Using GFN1-xTB in tblite, we calculate the bulk modulus of Si3Ge5 (P-43m) at several settings of the share of Si replaced by C, looking for the one that gives 78.16 GPa within 2.00 GPa. Runs are available at 0, 33.3, 66.7 and 100 % and at no other settings.

Starting at 0 %, the calculation returns 73.94 GPa. The value from the first run, made at the end of the range, is too low. The remaining settings all lie on one side, so 33.3 % comes next. It yields 84.87 GPa. This search does not succeed. The neighbouring settings 0 % and 33.3 % give results on either side of the target of 78.16 GPa, but both are outside the tolerance. The closer result belongs to 0 %, at 73.94 GPa. Joining the two results with a straight line, we would expect the target at about 13 %.